Task: find, among 12 crystals that contain fluorine, a crystal whose density is 7.76 g/cm³ (tolerance 0.20 g/cm³). Method: PBE, program: VASP, one candidate per run.

The candidates, with their known mean atomic mass:

| candidate | structure | mean atomic mass (u) |
|---|---|---|
| Tm2GeF2 | P1 | 90 |
| RbKF2 | R-3m | 41 |
| HfH3F | P4mm | 40 |
| K3HF4 | Immm | 24 |
| BF | CsCl type | 15 |
| Ca2BF | P-3m1 | 27 |
| MgTlF4 | P6/mmm | 51 |
| Hf5F | P6/mmm | 152 |
| HfBF | P-6m2 | 69 |
| LiHF2 | C2/m | 11 |
| WCl2F2 | P4/mmm | 59 |
| Y3F2 | Pmmm | 61 |

The choice is guided by earlier results for crystals that contain fluorine: in these, a higher mean atomic mass mostly comes with a higher density.

The search begins with LiHF2, which gives 2.21 g/cm³.

Too low. Next is a crystal with a higher mean atomic mass, namely HfBF (69 u), which gives 7.80 g/cm³.

This crystal meets the target 7.76 g/cm³ within the tolerance, so it is the one sought. The search ends after two runs.